Finding the strain along [010] under uniaxial stress that gives TaNbV2O8 (Imm2) a target density

The aim is to find the strain along [010] under uniaxial stress at which TaNbV2O8 (Imm2) has a density of 6.05 g/cm³ (tolerance 0.01 g/cm³). Calculations were run with PET-OMat-S in UPET. The available settings are limited to -2.4, -1.6, -0.8 and 0 %.

Run 1 is at −2.4 % and gives 6.11 g/cm³. The value so far is too high. Since stretching a crystal usually lowers its density, the next run used −0.8 %, which gave 6.05 g/cm³. The result falls within the tolerance, which completes the search.